**Screening crystals that contain tin for a target mean nearest-neighbour distance**

Here we search among crystals. There are 13 crystals that contain tin to choose from. We want a mean nearest-neighbour distance of 2.50 Å (within 0.03 Å). Each calculation uses SevenNet 0.13.0 with SevenNet-0 and covers one candidate.

The table below lists the mean atomic mass of each candidate. These values are already known.

```
candidate   structure  mean atomic mass (u)
SiGeSn2O8        Cmm2                    39
BaZrSnPbO6       P4mm                    65
MnCu2SnSe4      I-42m                    77
Cu3Sn        P6_3/mmc                    77
NbFe6Sn6       P6/mmm                    88
NiCu5Sn2         Pmm2                    77
La2NiSnO6      P4/mmm                    55
ZnAg2SnS4       I-42m                    66
Ca2SnPbO6      P4/mmm                    50
TaSn2SbO6        I4/m                    64
Si2GeSnO8          P1                    31
Hf2SnO6          Immm                    64
MgSnP2            R3m                    51
```

In earlier results for crystals that contain tin, mean atomic mass and mean nearest-neighbour distance mostly rise together. So we pick candidates by their mean atomic mass. We start with BaZrSnPbO6. The result is 2.22 Å. With the result below the target, the search moved to MnCu2SnSe4, whose mean atomic mass is higher at 77 u, and obtained 2.47 Å. That is our crystal. In total we made two runs.